# Matching a set band gap within a group of crystals that contain hafnium

We look among 11 crystals that contain hafnium for a band gap of 2.62 eV within 0.20 eV, calculating one candidate after another with LDA in Quantum ESPRESSO. Structures: relaxed with PBEsol before these calculations. The mean atomic mass, already known, is listed for each candidate:

```
candidate	structure	mean atomic mass (u)
ZrHfCN	R3m	74
BaSrHf2O6	Imm2	68
ScHfW2Mo2	Imm2	131
Sr2ZrHfO6	P4/mmm	54
HfNb2C	P6_3/mmc	94
HfAl2SnO6	R3	45
CaLa2HfO6	P2_1/c	59
Zr3HfO8	Cmmm	48
KHf2BiO6	P4/mmm	70
SrHf2SnO6	P4/mmm	66
HfV2PbO6	Fm-3m	58
```

Guide: for crystals that contain hafnium, earlier results show a smaller band gap mostly where the mean atomic mass is higher. First: HfV2PbO6, giving 0.00 eV. Too low. Next is HfAl2SnO6, whose mean atomic mass is lower (45 u). Result: 2.75 eV. This matches 2.62 eV within the tolerance, so this crystal is the one looked for.